For a set of 11 crystals that contain carbon, a candidate with a longitudinal speed of sound of 12.876 km/s, within 0.200 km/s, was sought. The calculations were performed with Quantum ESPRESSO 7.5 and LDA, one candidate at a time. Earlier calculations provide the mean nearest-neighbour distance for every candidate. These values are given below.

\begin{tabular}{lrr}
\hline
candidate & structure & mean nearest-neighbour distance (Å) \\
\hline
Ti4C3N & Pm-3m & 2.12 \\
GeC & zinc blende & 1.96 \\
ZrCO4 & I4\_1/amd & 1.51 \\
Si3C5 & P-43m & 1.72 \\
TiSiC2 & P3m1 & 1.90 \\
HfC & rock salt & 2.29 \\
Nb2CN & P4/mmm & 2.19 \\
Hf4CN3 & Pm-3m & 2.25 \\
Hf2TaC3 & P-3m1 & 2.25 \\
Zr2CN & P4/mmm & 2.29 \\
Hf2CN & P4/mmm & 2.26 \\
\hline
\end{tabular}

Among crystals that contain carbon, a larger mean nearest-neighbour distance has been found in earlier results to go mostly with a lower longitudinal speed of sound, and the selection was guided accordingly. The calculation for Ti4C3N, chosen as the first candidate, yielded 10.524 km/s. A crystal with a smaller mean nearest-neighbour distance was required, since the result was too low. For Si3C5, with 1.72 Å, the calculation yielded 12.954 km/s. With this value, the crystal sought was found, and no further candidates were examined.